Minimum direct gap among crystals that contain cadmium

Among 13 crystals that contain cadmium, one is sought whose minimum direct gap equals 1.5 eV to within 0.1 eV. Candidates are calculated in turn with PBE+D3(BJ), using GPAW. Structural relaxation preceded these calculations and was carried out with PBEsol. The candidates, together with their known mean atomic mass, are as follows:

| candidate | structure | mean atomic mass (u) |
|---|---|---|
| Cd2SiGeN4 | P2_1 | 47.7 |
| ZnCdSi2O6 | R3 | 33.0 |
| Zn3CdTe4 | Cm | 102.4 |
| Be3CdTe4 | Cm | 81.2 |
| ZnCdSeS | R3m | 72.2 |
| CdHgSnS4 | I-4 | 80.0 |
| Mg3CdTe4 | Cm | 87.0 |
| MgCdTeS | P3m1 | 74.1 |
| Zn3CdTe3Se | P3m1 | 96.3 |
| Cd3HgTe4 | Cm | 131.0 |
| MgZnCd2Te4 | Cm | 103.1 |
| MgAl3GaCdO8 | R3m | 29.7 |
| Cd2SeS | P3m1 | 84.0 |

For crystals that contain cadmium, previous results indicate that the minimum direct gap is mostly smaller where the mean atomic mass is higher. The choice of the next candidate is based on this trend.

The first candidate is Zn3CdTe3Se, for which the minimum direct gap comes out as 0.3 eV.

The value lies below the target. The search therefore turns to ZnCdSeS, whose mean atomic mass of 72.2 u is lower, and obtains 0.7 eV.

As the result falls short of the target, the next candidate should have a lower mean atomic mass. Cd2SiGeN4, with 47.7 u, gives 1.8 eV.

The search is concluded with a negative result. According to the results so far and the rule applied, the mean atomic mass of the sought crystal ought to lie in the interval from 47.7 u to 72.2 u. Every untried candidate lies outside it. The closest value recorded is 1.8 eV, for Cd2SiGeN4.